The aim is to find which of 12 crystals that contain tellurium has a band gap of 1.913 eV, to within 0.100 eV. The band gap is calculated for one candidate at a time with G0W0@HSE06 in VASP. Before these calculations, the structures had been relaxed using r2SCAN. The mean atomic mass of each candidate is already known and is listed below.

| candidate | structure | mean atomic mass (u) |
|---|---|---|
| Al2TeS2 | I4_1md | 49.14 |
| MgTe | NiAs type | 75.95 |
| Sn2PbTe3 | P-3m1 | 137.90 |
| Zn3CdTe2Se2 | P3m1 | 90.21 |
| ZnBeTeSe | Pmm2 | 70.24 |
| AlGa3Te2S4 | Cm | 61.96 |
| SiTe2 | I-42d | 94.43 |
| In2TeSe | Fmmm | 109.05 |
| MgZn3Te2Se2 | P3m1 | 79.20 |
| Ga2TeS2 | I4_1md | 66.23 |
| Al3GaTe2S4 | Cm | 53.41 |
| TeSO6 | R-3 | 31.96 |

For crystals that contain tellurium, previous results suggest that the band gap is mostly smaller when the mean atomic mass is higher, and the candidates are chosen with this in mind.

1. The search starts with Ga2TeS2, which gives 3.756 eV.
2. The result exceeds the target, so a crystal with a higher mean atomic mass is needed. In2TeSe, with 109.05 u, gives 0.614 eV.
3. A straight line through the last two results puts the target at a mean atomic mass of about 91.35 u. Of the candidates left, Zn3CdTe2Se2 comes nearest (90.21 u), and it gives 1.221 eV.
4. A linear estimate from the last two results points to a mean atomic mass of roughly 68.73 u. The closest remaining candidate is ZnBeTeSe, at 70.24 u, which gives 2.782 eV.
5. Drawing a straight line through the two latest results gives a mean atomic mass of about 81.36 u. MgZn3Te2Se2, with 79.20 u, is the nearest of those remaining and gives 1.946 eV.

This is the crystal that matches 1.913 eV, so the search finishes here.